Among 12 sheets that contain sulfur, one with an interlayer binding energy of 0.21 J/m², within 0.02 J/m², is sought. Each candidate gets its own MACE-MPA-0+D3(BJ) calculation in MACE. Layer spacing of each candidate, from earlier calculations:

```
candidate                          form  layer spacing (Å)
GaInS2        parallel, S over a hollow             7.9781
WSeS                parallel, S over Se             6.7836
MoS2          parallel, S over a hollow             6.1329
Ga2SeS        parallel, S over a hollow             8.0450
BiSbTe2S           parallel, Te over Te            10.7564
InS           parallel, S over a hollow             8.2744
SiSnCS           turned 180°, Sn over S             8.3598
GaInSeS         turned 180°, Se over Ga             8.1570
WS2               turned 180°, S over W             6.1138
ZrS2        parallel, S over a deeper S             5.7492
WTeS       turned 180°, S over a hollow             6.4291
SnS2              turned 180°, S over S             6.3453
```

The choice follows earlier results for sheets that contain sulfur: those with a larger layer spacing mostly have a lower interlayer binding energy. The first candidate is WS2. Its interlayer binding energy comes out as 0.60 J/m². The value lies above the target. A larger layer spacing is called for, and InS, at 8.2744 Å, gives 0.31 J/m². Since the value is too high, SiSnCS is tried next for its larger layer spacing of 8.3598 Å. It gives 0.20 J/m². The search ends here, with this crystal as the answer.